In this section I look among 10 crystals that contain barium for one whose refractive index is 2.11, to within 0.02. Each candidate was calculated in turn with PBEsol, using the unnamed code.

I begin with the band gap of the candidates, known from earlier calculations and given in the table below.

| candidate | band gap (eV) |
|---|---|
| BaSrTe2 (R-3m) | 1.5 |
| Ba4MgO5 (I4/m) | 2.2 |
| Ba2HfO4 (I4/mmm) | 3.4 |
| Ba2TaAlO6 (Fm-3m) | 3.7 |
| Ba4I2BrClF4 (I4mm) | 4.3 |
| BaGa2O4 (P6_322) | 3.1 |
| BaWS4 (I4_1/a) | 1.4 |
| Ba3Ti2SnO9 (P-3m1) | 2.6 |
| Ba3As2O8 (R-3m) | 4.3 |
| Ba2PbO4 (I4/mmm) | 1.4 |

To choose among the candidates, I rely on a trend seen in earlier results for crystals that contain barium: where the band gap is larger, the refractive index is mostly lower.

1. The first candidate is Ba3As2O8, with a refractive index of 1.90.
2. The result is below the target. Moving to a smaller band gap, I took Ba2HfO4, at 3.4 eV, which gives 2.11.

With this, I have found the crystal sought. The search took two runs.